## The pressure at which ZrPbSeO2 (P4/mmm) reaches the wanted change in volume per atom

In this part we want to find the pressure at which the change in volume per atom of ZrPbSeO2 (P4/mmm) reaches −2.5 %, within 0.3 %. To answer this we ran calculations with PW91 in VASP. Only the settings 2.5, 5, 7.5 and 10 GPa were possible for the runs.

The run at 5 GPa comes out at −4.7 %. This is lower than we want, and we need a second point to see which way to go. At 2.5 GPa we get −2.5 %. This is close enough to −2.5 %, and we are done after two runs.